Finding the biaxial strain in the (0001) plane that gives GaN (wurtzite) a chosen density

The goal here is to find the biaxial strain in the (0001) plane at which GaN (wurtzite) has a density of 6.097 g/cm³, within 0.008 g/cm³. We answer this with Stillinger-Weber, using LAMMPS 22 Jul 2025. Calculations are available at -1, -0.5, 0, +0.5 and +1 % and at no other settings.

The first run, at 0 %, gives 6.054 g/cm³. At this point the value is too low. It is known that stretching a crystal usually lowers its density, so the search moves to -0.5 %. The result there is 6.094 g/cm³. With this result close enough to 6.097 g/cm³, the search ends after two runs.